This entry records a search for the pressure at which SiPbN2F2 (Cmmm) has a lattice parameter c of 2.95 Å, to within 0.01 Å. All runs use CHGNet 0.3.0 in the chgnet package. The accessible settings are limited to 0, 2.5, 5 and 7.5 GPa, and the answer is therefore confined to these values.

At 5 GPa, the result was 2.93 Å. The present result is too low, and because pressure usually shortens the lattice parameters, the appropriate side of the range is clear. The next run, at 0 GPa, returned 2.97 Å. The last two results, joined by a straight line, indicate roughly 2.5 GPa. At 2.5 GPa, the closest setting, the result was 2.95 Å. The result agrees with the target of 2.95 Å within the tolerance, so no further runs are needed. The search took three runs.